**Adjustment of pressure to reach a specified density of states near the Fermi level for HfTa2VO8 (C222)**

The pressure at which the density of states near the Fermi level of HfTa2VO8 (C222) reaches 0.280 states/eV per atom, within 0.008 states/eV per atom, is determined from PBEsol calculations performed with VASP 6.6.1. Runs could be performed at 0, 3, 6, 9 and 12 GPa only.

The search is started at 12 GPa, where 0.256 states/eV per atom is obtained. The value from the first run at an extreme setting was found to be too low, which left settings on one side only. 9 GPa was taken next and gave 0.295 states/eV per atom. No setting meets the tolerance. The neighbouring settings 9 GPa and 12 GPa give results either side of the target of 0.280 states/eV per atom, but neither lies close enough. The nearer is 9 GPa, with 0.295 states/eV per atom, and a straight line between the two results reaches 0.280 states/eV per atom at about 10.2 GPa.